Question: what pressure gives ScZrInCo2 (Cmmm) a volume per atom of 15.35 Å³, within 0.05 Å³? Runs at several settings with LDA in GPAW answer it. Only the following settings can be run: 0, 2.5, 5 and 7.5 GPa.

Starting at 0 GPa, the value comes out as 15.76 Å³.

So far the result is too high. From physics we know that pressure lowers the volume per atom. Following that, the next run is at 2.5 GPa, which gives 15.49 Å³.

The last step went the right way but not far enough, so the next run is at 7.5 GPa, further on. It gives 15.01 Å³.

The linear estimate from the last two runs is about 4.0 GPa. The nearest setting that can be used is 5 GPa. It gives 15.24 Å³.

Since 2.5 GPa and 5 GPa are adjacent settings and the target 15.35 Å³ lies between their results, the search cannot go further. Neither result is within the tolerance. The closer is 5 GPa, giving 15.24 Å³. A linear estimate between the two places the target at roughly 3.9 GPa.